### Finding the biaxial strain in the (10-10) plane at which ZnGeO3 (R-3) reached a chosen band gap

Using RPBE+D3 in VASP, we searched for the biaxial strain in the (10-10) plane at which the band gap of ZnGeO3 (R-3) came to 2.225 eV, within 0.006 eV. Before these calculations, all structures had been relaxed with PBE. We were able to run the calculations at -1, -0.5, 0, +0.5 and +1 % and at no other settings.

The first run, at −0.5 %, gave 2.213 eV.

The value was below the target. Since one run could not show the direction, a second run was made at 0 %, which gave 2.178 eV.

The direction was wrong. A run on the other side, at −1 %, gave 2.243 eV.

No setting met the tolerance. Neighbouring settings −1 % and −0.5 % gave results on either side of 2.225 eV, yet both were too far from it. Of the two, −0.5 % came closest with 2.213 eV. Interpolating linearly between them gave an estimate of about −0.70 %.